For MgSiN2 (Pna2_1), the share of Mg replaced by Zn is changed until the density comes to 3.49 g/cm³, within 0.08 g/cm³. Method: PBE. Program: VASP. Runs are available only at 0, 25, 50, 75 and 100 %.

At 0 %, the first run gives 3.08 g/cm³. The first run sat at an extreme setting and came out too low. That leaves settings on one side only. 25 % is next. It gives 3.50 g/cm³. That is close enough to 3.49 g/cm³. Search done after two runs.